## Crystals that contain tungsten: a search on density

There are 11 crystals that contain tungsten to choose from. We want one whose density is 16.08 g/cm³, to within 0.30 g/cm³. The density is calculated for each candidate in turn, with Quantum ESPRESSO at the RPBE level. Known values of mean atomic mass for the candidates:

```
candidate,structure,mean atomic mass (u)
TaWMo2,P2/m,139.2
TaWN,P3m1,126.3
WP2,P6_3/mmc,81.9
HfWN2,P-6m2,97.6
WN,wurtzite,98.9
VWN2,P-6m2,65.7
TiAl5CoW,P4/mmm,53.2
WN,WC type,98.9
WP,wurtzite,107.4
WSi2,I4/mmm,80.0
WSi,WC type,106.0
```

Among crystals that contain tungsten, a higher mean atomic mass mostly goes with a higher density. This comes from earlier results. It helps us pick the next candidate.

The first candidate is WP2. Its density comes out as 8.00 g/cm³. Below target. The next choice is TaWN, with a higher mean atomic mass of 126.3 u. Its result is 15.97 g/cm³. This crystal matches the target within the tolerance. The search is done.